We look for the biaxial strain in the (10-10) plane that brings the minimum direct gap of ScTlS2 (P6_3/mmc) to 1.38 eV, allowing a deviation of 0.02 eV. Each run uses PBEsol in the unnamed code. The available settings are -2, -1, 0, +1 and +2 %, and no other values can be run.

At 0 %, the first calculation gives 1.52 eV. Since the result is too high and one point alone does not give a direction, a second run follows at −1 %. The result is 1.39 eV. No more runs are needed, since this result is within the tolerance of the target.